# Strain along [010] under uniaxial stress as a means of adjusting the volume per atom of Li2PdO2 (Immm)

We sought the strain along [010] under uniaxial stress at which the volume per atom of Li2PdO2 (Immm) reaches 10.70 Å³, within 0.01 Å³, using MACE-MPA-0 calculations in MACE 0.3.16. Calculations are available only at -2.25, -1.5, -0.75 and 0 %.

A first calculation at -1.5 % yielded 10.75 Å³.

So far the result is too high. It is known that stretching a crystal usually gives it more volume. The search therefore moves to -2.25 %. There the value is 10.70 Å³.

This meets the tolerance. In total, the search required two runs.